The target is a mean nearest-neighbour distance of 2.28 Å for TiCu4S4 (I-42m), with a tolerance of 0.01 Å. The pressure is varied between runs, each calculated with MACE-MPA-0 in MACE. At settings other than 0, 5, 10 and 20 GPa, no runs could be done.

A first run is made at 0 GPa. It gives 2.32 Å. The current result is too high, and pressure usually brings the atoms closer together. This fixes the side on which the next setting is chosen. At 10 GPa the calculation gives 2.23 Å.

A straight line through the last two runs reaches the target at about 4.4 GPa. The nearest available setting is 5 GPa, which gives 2.28 Å. Since this value satisfies the tolerance, the search terminates after three runs.